## Finding the biaxial strain in the (001) plane that gives Hf2TiNbO8 (Cmmm) a chosen density

The question here is at which biaxial strain in the (001) plane the density of Hf2TiNbO8 (Cmmm) comes within 0.01 g/cm³ of 6.96 g/cm³. I answered it with MACE-MPA-0 calculations in MACE. The answer has to come from runs at 0, +0.8, +1.6 and +2.4 %, as I cannot run at any other setting.

The first run, at +0.8 %, gives 7.03 g/cm³. So far the value is too high. Since stretching a crystal usually lowers its density, I moved to +2.4 %, which gives 6.90 g/cm³. Taking the last two runs and joining them by a straight line gives about +1.66 % for the target. Running +1.6 %, the closest available, gives 6.96 g/cm³. The result meets the target of 6.96 g/cm³ within the tolerance, so the search ends after three runs.